## Finding the pressure that gives Na2Te (antifluorite) a target minimum direct gap

At which pressure does the minimum direct gap of Na2Te (antifluorite) reach 5.17 eV, within 0.03 eV? Calculations with GLLB-SC in GPAW answer this. Structure relaxation was done separately, with PBEsol. Runs are possible only at 0, 1.5, 3, 4.5 and 6 GPa.

A first run at 0 GPa yields 4.55 eV.

The first run was made at an end of the range, and its value falls short of the target. This leaves settings on one side only, and 3 GPa, run next, gives 4.86 eV.

From a straight line through the last two results, the target lies near 6.0 GPa. At 6 GPa, the closest available setting, the result is 5.18 eV.

This meets the target 5.17 eV within the tolerance. The search ends here, after three runs.